Target: a lattice parameter a of 6.7143 Å for Na3AlP2 (Ibam), within 0.0090 Å. Setting: share of P replaced by Te. Method: PBEsol in VASP. For this, the options are 0, 6.25, 12.5 and 25 %, with nothing outside that list.

We start at 12.5 %, which gives 6.8180 Å. Since the result is above the target and one run cannot show the way, the next run is at 0 %. It comes out at 6.7105 Å.

This is close enough to 6.7143 Å, and the search ends. By interpolation, the setting for exactly 6.7143 Å would be about 0.44 %.